I am looking for a crystal among 13 crystals with the spinel structure whose Young's modulus is 187.02 GPa, give or take 6.00 GPa. Each candidate is calculated separately with PBE in VASP. I collected the formation energy of the candidates from earlier calculations in the following table.

| candidate | formation energy (eV/atom) |
|---|---|
| Sc2CdO4 | -2.8455 |
| Sc2ZnO4 | -2.9168 |
| CaRh2O4 | -1.4077 |
| Li2CdCl4 | -1.5168 |
| ZnIn2O4 | -1.5149 |
| Cd2SnO4 | -1.2241 |
| Cr2CdSe4 | -0.5624 |
| Y2CdSe4 | -1.5333 |
| Mg2SnO4 | -2.2618 |
| Mg2PbO4 | -1.9458 |
| ZnGa2O4 | -1.7712 |
| Al2CuO4 | -2.2663 |
| ZnAl2O4 | -2.6301 |

Earlier results for crystals with the spinel structure show that those with a higher formation energy mostly have a lower Young's modulus. This relation guides the choice among the candidates.

I began with Cd2SnO4. Its Young's modulus comes out as 97.06 GPa.

That is too low, so the next candidate should have a lower formation energy. I chose Mg2SnO4, whose formation energy is -2.2618 eV/atom. It gives 173.59 GPa.

A linear estimate from the last two results points to a formation energy near -2.4439 eV/atom. The closest remaining crystal is Al2CuO4, at -2.2663 eV/atom, which gives 117.56 GPa.

The rule of thumb fails for Al2CuO4, whose result is further from the target. I note that formation energy is not decisive and go on. Since the result is below the target, I picked a crystal with a lower formation energy: Sc2ZnO4, at -2.9168 eV/atom. It gives 190.12 GPa.

That matches the target of 187.02 GPa, and the search ends after four runs.